There are 15 single layers to choose from. The target is an electron affinity of 4.471 eV, with a tolerance of 0.060 eV. The candidates are calculated one after another with PW91 in GPAW. The atomic positions and cells were relaxed with PBE beforehand. Earlier calculations provide the band gap of all candidates. These values are listed below.

```
candidate   band gap (eV)
GeBiSbSe4            0.79
Bi3SbTe6             0.81
CrI3                 1.31
CaMgCl4              5.49
GeSnSe4              0.25
Ge2TeSe              1.00
GaBi2SbTe6           0.24
GeTe                 0.94
Ge4Te3Se             0.92
GaInS2               1.80
Ge2IN                0.90
InBiTe2Se            0.43
CrCl3                1.78
Ge4TeSe3             1.03
MgMnCl4              1.98
```

We use a trend to guide the search. For single layers, earlier results link a larger band gap to a smaller electron affinity in most cases. First, InBiTe2Se is calculated. The result is 4.976 eV. Since the value is too high, the search moves to a larger band gap. The next candidate is CrI3, with 1.31 eV. It gives 4.555 eV. A straight line through the last two results puts the target at a band gap of about 1.49 eV. Of the remaining candidates, CrCl3 comes nearest, with 1.78 eV. It gives 4.983 eV. With CrCl3, the search moved in the wrong direction. This goes against the rule of thumb. Other things besides the band gap must matter. The next step follows. Since the value is too high, the search moves to a larger band gap. The next candidate is MgMnCl4, with 1.98 eV. It gives 4.429 eV. This crystal meets the target. No further candidates need to be checked.